Using PET-OMAD-S in UPET, we look for the share of In replaced by B that brings the maximum zone-centre vibration frequency of InP (zinc blende) to 803.3 cm⁻¹, within 20.0 cm⁻¹. You may choose only among 0, 25, 50, 75 and 100 %, since no other settings can be run.

We start at 0 %. This gives 324.0 cm⁻¹. The first run used a setting at one end of the range, and its value came out too low. Only settings on one side remain, so the next run uses 25 %. It gives 543.3 cm⁻¹. From the last two runs, a linear estimate gives about 55 %. The run at 50 %, the nearest setting available, yields 628.8 cm⁻¹. That step was in the right direction, but short of the target. A run further on, at 75 %, gives 656.5 cm⁻¹. Since the last step fell short of the target, we go on to 100 %. The result is 791.9 cm⁻¹. This is within the tolerance, so the search ends after five runs.